The question here is which of 15 bismuth-doped crystals has a gap between filled and empty levels of 0.602 eV, within 0.040 eV. The gap between filled and empty levels is calculated one candidate at a time with r2SCAN in the unnamed plane-wave code. The distance to the site's neighbours of each candidate is already known from earlier calculations and is listed in the table below.

```
candidate  crystal structure                             defect  mean distance to neighbours (Å)
ZrSiGe2O8               C2/m         Bi-doped, cell of 48 atoms                           2.1600
SiO2                  P3_221         Bi-doped, cell of 27 atoms                           2.0900
ZrO2                  rutile         Bi-doped, cell of 24 atoms                           2.2172
ZrGeO4                P4/nbm         Bi-doped, cell of 24 atoms                           2.0941
TiO2                I4_1/amd         Bi-doped, cell of 30 atoms                           2.1546
MgO2                    Pa-3         Bi-doped, cell of 48 atoms                           2.3445
Cu2ZnSnS4              I-42m         Bi-doped, cell of 32 atoms                           2.6701
Si2Te                      –  Bi-doped, sheet, cell of 24 atoms                           2.6302
Hf3TiTe8                   –  Bi-doped, sheet, cell of 36 atoms                           2.9747
Ag2SO3                P2_1/c         Bi-doped, cell of 48 atoms                           2.0637
BaTe               rock salt         Bi-doped, cell of 32 atoms                           3.5739
BaScCuSe3               Cmcm         Bi-doped, cell of 36 atoms                           2.6018
InAg2BSe4                I-4         Bi-doped, cell of 32 atoms                           2.3727
HgTe             zinc blende         Bi-doped, cell of 32 atoms                           2.8131
La2MgGeO6                R-3         Bi-doped, cell of 70 atoms                           2.1498
```

Earlier results for bismuth-doped crystals show that those with a larger distance to the site's neighbours mostly have a lower value of the gap between filled and empty levels. This was used to guide the choice of candidates. For the first candidate, Bi-doped BaScCuSe3, the calculated gap between filled and empty levels is 0.000 eV. This is too low, so the next candidate has a smaller distance to the site's neighbours: Bi-doped SiO2, with 2.0900 Å. It gives 0.930 eV. The last two results give a straight line. The target lies at a distance to the site's neighbours of about 2.2705 Å. Of the candidates left, Bi-doped ZrO2 is closest (2.2172 Å). It gives 0.000 eV. A linear estimate points to a distance to the site's neighbours of about 2.1349 Å. Among the remaining crystals, Bi-doped La2MgGeO6 is closest (2.1498 Å). For it, 0.596 eV is found. This is within the tolerance of the target, so this crystal is the one that was looked for.